# Tuning the pressure of Mg (Pm-3m) by volume per atom

To pin down the volume per atom at which Mg (Pm-3m) had a pressure of −0.9 GPa, within 0.4 GPa, a series of LDA runs was made in the unnamed code. Only a fixed set of settings was available for the simulations: 22.285, 22.779, 24.85, 25.885, 26.92 and 28.991 Å³.

The first run, at 25.885 Å³, gave 0.1 GPa. The value so far was too high. Since a smaller volume means a higher pressure, the next run used 28.991 Å³, which gave −2.2 GPa. Drawing a straight line through the two latest results suggested about 27.24 Å³. The nearest setting, 26.92 Å³, gave −0.9 GPa. The value was within the tolerance of the target, which ended the search after three runs.